Adjusting pressure to reach a specified band gap in CsGeI2Br (Pmmm)

Which pressure gives CsGeI2Br (Pmmm) a band gap of 1.399 eV, to within 0.010 eV? This is determined by calculations with PBE in GPAW 26.7.0. Runs are possible at 0, 0.5, 1 and 2 GPa only.

Starting at 0 GPa gives 1.617 eV. Because the first run sat at the edge of the range and its value was too high, the search can only move in one direction. 1 GPa is next and yields 1.504 eV. A linear estimate from the last two runs puts the target near 1.93 GPa. The next run is at 2 GPa, the closest setting available, and gives 1.400 eV. That meets the target of 1.399 eV. Search complete.